Which biaxial strain in the (0001) plane brings the volume per atom of W2Mo2Se5S3 (P3m1) to 18.578 Å³, give or take 0.050 Å³? The answer comes from PBE+D3(BJ) calculations in VASP. No values are stored for settings other than -1.6, -0.8, 0, +0.8 and +1.6 %.

The search opens with a run at 0 %, which gives 18.814 Å³. It is known that stretching a crystal usually gives it more volume. With the current value too high, the next setting is -0.8 %, and it gives 18.580 Å³. This is within the tolerance, so the search ends here.